The target is a minimum direct gap of 1.19 eV, with a tolerance of 0.10 eV, among 9 crystals of three elements. Each candidate is calculated in turn with WC in GPAW. The geometries come from an earlier relaxation with PBEsol. Known values of mean atomic mass for all candidates are listed here.

| candidate | structure | mean atomic mass (u) |
|---|---|---|
| Hf3SnS8 | I-42m | 75.9 |
| HfTiO4 | Pmma | 48.4 |
| CsInTe3 | P2_1/c | 126.1 |
| RbYO2 | R-3m | 51.6 |
| Ti2GeO6 | C2 | 29.4 |
| HfSnO4 | Cmmm | 60.2 |
| MgCdSe2 | P-6m2 | 73.7 |
| AlGa2N3 | I-4m2 | 34.7 |
| SiGeO4 | C222_1 | 27.5 |

Earlier results for crystals of three elements show that those with a higher mean atomic mass mostly have a smaller minimum direct gap. This guides the choice of candidates.

The first candidate is Ti2GeO6, and its minimum direct gap comes out as 3.88 eV. With the result too high, Hf3SnS8 follows, having a higher mean atomic mass of 75.9 u. It gives 1.17 eV. That makes it the crystal sought, and the search stops after two runs.